At which strain along [0001] under uniaxial stress does the minimum direct gap of Al2AsP (P3m1) come to 1.832 eV, within 0.009 eV? The question is addressed by calculations with PBE, carried out in PySCF 2.15.1. The crystal structures were relaxed beforehand with PBEsol. Calculations are available only at -2.4, -1.6, -0.8 and 0 %, so the question can be answered only for these settings.

Starting at 0 %, the calculation returns 1.943 eV.

Because the opening run at the extreme end of the range already produced a value above the target, the search could move in one direction only. At -0.8 % the result was 1.890 eV.

The last two runs, joined by a straight line, point to roughly -1.68 %. Since -1.6 % is the nearest setting available, it is calculated next and gives 1.833 eV.

That value is acceptable, and the search is complete.

The runs described above are listed below in the order in which they were carried out.

| strain (%) | minimum direct gap (eV) |
|---|---|
| 0 | 1.943 |
| -0.8 | 1.890 |
| -1.6 | 1.833 |